Calculations with r2SCAN+D3(BJ)-ATM in the unnamed code are used to answer one question: at which biaxial strain in the (11-20) plane does AlCuO2 (P6_3/mmc) reach a density of 5.445 g/cm³, within 0.010 g/cm³? The choice is restricted. Runs are possible at -3.6, -2.4, -1.2 and 0 %, and not at values in between.

At 0 %, the starting point, the value comes out as 5.178 g/cm³.

Here the result is too low. Since stretching a crystal usually lowers its density, we can tell where to look rather than guess. The next run uses -1.2 %, and it yields 5.269 g/cm³.

From the last two points, a straight line predicts the target at roughly -3.5 %. At -3.6 %, the nearest available setting, we get 5.446 g/cm³.

This is within the tolerance of the target, so the search ends after three runs.